Using MACE-MPA-0+D3(BJ) in MACE, we calculate the transverse speed of sound of 12 crystals that contain aluminium one by one until one reaches 1.2 km/s within 0.1 km/s. Each candidate already has a calculated mean nearest-neighbour distance, shown in the table.

| candidate | structure | mean nearest-neighbour distance (Å) |
|---|---|---|
| Mg2AlAgSe4 | I-42m | 2.47 |
| Y2Al3GaN6 | Cm | 1.96 |
| Ce2AlGaO6 | R-3 | 2.01 |
| AlInSe3 | R32 | 2.58 |
| LaYScAlO6 | R3 | 2.01 |
| AlInBi2 | F-43m | 2.80 |
| ScZnAlO4 | R3m | 1.97 |
| YAlGaN3 | P2_1 | 1.96 |
| ScAlO3 | R-3 | 1.92 |
| YAl2Ga4InN8 | Cm | 1.95 |
| Sc2AlInO6 | R3 | 1.98 |
| Al2Ga5InSb2P6 | Pm | 2.40 |

Among crystals that contain aluminium, a larger mean nearest-neighbour distance mostly goes with a lower transverse speed of sound, according to earlier results. The search uses this to pick the next candidate.

The search starts with ScAlO3 and yields 5.0 km/s. Too high. The next candidate, AlInBi2, has a larger mean nearest-neighbour distance (2.80 Å) and yields 1.2 km/s. This crystal meets 1.2 km/s, and the search concludes.